Among 9 crystals that contain gallium, we look for one whose formation energy is -1.449 eV/atom, to within 0.050 eV/atom. Each candidate is calculated separately with PBE, using VASP.

Earlier calculations provide the mean nearest-neighbour distance of every candidate, which we collect here.

```
candidate	structure	mean nearest-neighbour distance (Å)
Al2Ga2GeO8	Cm	1.8442
LiGaInCuO4	P3m1	1.8945
Ga4SbAs2P	Amm2	2.4640
GaIn2Sb2As	P3m1	2.6960
AlGa7N8	P3m1	1.9459
Ga5In3Sb8	P3m1	2.7388
Al2GaSb3	Cm	2.6941
Ga4In4As3P5	Cm	2.4694
Al2GaIn5P8	Amm2	2.4476
```

Among crystals that contain gallium, a larger mean nearest-neighbour distance has mostly gone together with a higher formation energy in earlier results. This helps us decide which candidate to try next.

We start the search with Ga4In4As3P5 and obtain -0.285 eV/atom. This is too high, so we turn to a crystal with a smaller mean nearest-neighbour distance: LiGaInCuO4, whose mean nearest-neighbour distance is 1.8945 Å. It gives -1.433 eV/atom. This crystal is the one we were looking for, so the search ends here.